# Searching crystals that contain chromium for a chosen maximum zone-centre phonon frequency without LO shift

Among 14 crystals that contain chromium, we search for one whose maximum zone-centre phonon frequency without LO shift equals 164 cm⁻¹ to within 20 cm⁻¹. Each candidate is calculated in turn with PET-OMat-S in UPET 0.3.1. Earlier calculations provide the volume per atom for all of the candidates, summarised in the table that follows.

| candidate | volume per atom (Å³) |
|---|---|
| CrRuCN (P-6m2) | 9.063 |
| CrMoSi2 (P2_1) | 13.399 |
| V3CrO6 (R3) | 10.641 |
| Cr2AsP (Pmn2_1) | 13.349 |
| TaCrN2 (P-6m2) | 9.713 |
| VCr3N4 (Pmmm) | 8.758 |
| CrAuTe2 (P-3m1) | 23.704 |
| CrCd2Pt2Ru (R3m) | 19.681 |
| TiCrS4 (Cmmm) | 18.627 |
| Cr6GaPb (Pm-3) | 13.330 |
| CrFe2 (Fmmm) | 11.387 |
| HfCrC (P3m1) | 12.983 |
| LaSmCrGa6 (F-43m) | 19.752 |
| Hf2CrWN2 (P4mm) | 12.631 |

Earlier results for crystals that contain chromium show that those with a larger volume per atom mostly have a lower maximum zone-centre phonon frequency without LO shift. This trend guides the choice among the candidates. The search starts with LaSmCrGa6, whose maximum zone-centre phonon frequency without LO shift is found to be 237 cm⁻¹. This is too high, so a crystal with a larger volume per atom is chosen next: CrAuTe2, with a volume per atom of 23.704 Å³. It gives 173 cm⁻¹. Since this result falls within the tolerance, this is the crystal that was sought, found after two runs.